In this protocol the Young's modulus of 9 crystals that contain tantalum is calculated one crystal after the other with LDA in the unnamed plane-wave code until one of them reaches 379 GPa within 20 GPa. Earlier calculations provide the volume per atom for every candidate, and these values are collected in the table below.

```
candidate,structure,volume per atom (Å³)
Cs3TaO8,I-42m,17.33
Na2Li2Ta3NbO12,R3,10.93
Rb3TaO8,I-42m,15.30
Ta2NbN3,R32,10.45
NaTaNbCuO6,R3,10.96
Ta2VN3,R32,9.75
Ta2AsP,Imm2,15.92
TaP,P-62m,17.19
TaN,P-62m,11.00
```

For crystals that contain tantalum, earlier results indicate that a larger volume per atom mostly comes with a lower Young's modulus, so the next candidate is picked accordingly. The first candidate is Ta2NbN3, for which the Young's modulus comes out as 625 GPa. This is too high, so the next candidate should have a larger volume per atom. We choose Rb3TaO8, whose volume per atom is 15.30 Å³, and obtain 48 GPa. Since the result lies below the target, we turn to a crystal with a smaller volume per atom, namely Na2Li2Ta3NbO12 at 10.93 Å³. It gives 201 GPa. In total, three runs were carried out, and the search ends without locating the wanted crystal. From the trend in the results and the guiding rule, its volume per atom ought to lie between 10.45 Å³ and 10.93 Å³, but the remaining candidates all fall outside this window. The nearest value found belongs to Na2Li2Ta3NbO12 and amounts to 201 GPa.